## Finding the strain along [0001] under uniaxial stress that gives TiMoCN (P3m1) the wanted transverse strain

Using SevenNet 0.13.0 with SevenNet-l3i5, I searched for the strain along [0001] under uniaxial stress at which the transverse strain of TiMoCN (P3m1) comes to 0.330 %, within 0.030 %. The runs are limited to the following settings: -1, -0.5, +0.5 and +1 %.

The first calculation, at +0.5 %, gives −0.162 %. The value so far is too low. Since a crystal that is stretched in one direction usually shrinks across it, the next run goes to −1 %, which gives 0.337 %. Good enough. The search ends here, after two runs in total. An interpolation between runs puts exactly 0.330 % at about −0.979 %.